Goal: the biaxial strain in the (0001) plane that brings the strain normal to the plane of Co2Ni2WSi7 (R3m) to 0.8 %, within 0.1 %. Each run is a calculation with PBEsol in VASP. The setup allows runs at -1, -0.5, +0.5 and +1 %, with no settings in between or beyond these.

Starting at -0.5 %, the calculation gives 0.4 %. The value so far is too low. Since a crystal that is stretched in a plane usually gets thinner across it, the next run moves to -1 %, which gives 0.8 %. That is close enough to the target of 0.8 %, and the search stops after two runs.